At which pressure does SiGe (wurtzite) have a band gap of 0.58 eV, to within 0.02 eV? Calculations with r2SCAN in the unnamed plane-wave code are used to answer this. For now, the runs are limited to the settings -2, -1, 0, 0.9, 2.1, 4.5, 9, 15, 22.5 and 30 GPa.

Starting at 0 GPa, the calculation gives 0.66 eV. The result lies above the target. To find out which way to move, a second run is made at 0.9 GPa, giving 0.65 eV. The linear estimate through the last two points is about 7.20 GPa. At 9 GPa, the nearest setting available, the result is 0.51 eV. Next, 4.5 GPa is chosen as the setting nearest to 4.95 GPa, where a straight line through the last two runs meets the target. It gives 0.58 eV. This lies within the tolerance, so the search ends here.

Below, the runs described in this report are given in the order in which they were performed.

\begin{tabular}{lr}
\hline
pressure (GPa) & band gap (eV) \\
\hline
0 & 0.66 \\
0.9 & 0.65 \\
9 & 0.51 \\
4.5 & 0.58 \\
\hline
\end{tabular}